The aim was to find the thickness of a film with (11-20) faces at which the work function of NbAlN2 (R-3m) reached 3.79 eV, within 0.02 eV. Calculations with PBEsol in GPAW were used. Runs were possible only at 4.3, 5.8, 7.2 and 8.7 Å.

The first run, at 8.7 Å, gave 3.64 eV. The search opened at an extreme setting. The value there was under the target, so the next run moved inward to 7.2 Å, which yielded 3.78 eV. The tolerance was met at this point, and the search for 3.79 eV was complete.